The question: which of 15 crystals of space group Pm has a mean nearest-neighbour distance of 2.802 Å, within 0.040 Å? We calculate the mean nearest-neighbour distance with PET-MAD-S 1.6 in UPET, one candidate at a time.

The mean atomic mass is already known for every candidate, as listed below.

| candidate | mean atomic mass (u) |
|---|---|
| Si8Ge6SnPb5 | 90.8 |
| Si8GeSnC10 | 26.8 |
| Hf2GeN4 | 69.4 |
| Si6Ge3Sn7 | 76.1 |
| In5AgAu4 | 147.0 |
| In4Ag3Bi | 124.0 |
| Al3InP2N2 | 35.7 |
| ZrHf3C2N2 | 84.8 |
| Ti3PdSi4 | 45.3 |
| InAg | 111.3 |
| MgHg3SeS3 | 100.2 |
| Bi4SeS3I4 | 126.6 |
| Ti4Ru2C3N3 | 39.3 |
| WSnO5 | 54.6 |
| Si6Ge4SnPbC4 | 52.1 |

We can use a trend from earlier results. For crystals of space group Pm, the mean nearest-neighbour distance is mostly larger where the mean atomic mass is higher. Starting with Si6Ge4SnPbC4, we get 2.071 Å. Since the result is below the target, we pick Bi4SeS3I4, with a higher mean atomic mass of 126.6 u. Result: 2.822 Å. So this is the crystal we wanted, and the search ends here.